The electronic permittivity of Al4AsP3 (P-4m2) is to reach 8.595, within 0.005, by a suitable choice of biaxial strain in the (001) plane. Calculations with PBE in VASP find it. The search is restricted to 0, +0.75, +1.5 and +2.25 %, since no other settings can be run.

The first run, at 0 %, gives 8.485. Result of the first run: too low, at the end of the range. Hence the search continues on the one remaining side, with +1.5 %, which gives 8.545. Drawing a straight line through the last two points puts the target near +2.75 %. We run the nearest setting, +2.25 %, and get 8.592. This matches 8.595 within the tolerance, which ends the search.